Which pressure gives AlB3N4 (P-6m2) a band gap of 3.88 eV, within 0.02 eV? Each run is a G0W0@PBE calculation in VASP. Structures were relaxed beforehand with PBE+D3(BJ). Runs are limited to 0, 0.5, 1 and 1.5 GPa.

Initial setting 0.5 GPa gives 4.07 eV.

Above target. To find the direction, a second run at 1 GPa: 3.97 eV.

Drawing a straight line through the last two results gives about 1.45 GPa. 1.5 GPa is the nearest setting and yields 3.88 eV.

That lies close enough to the target of 3.88 eV, and the search stops here after three runs.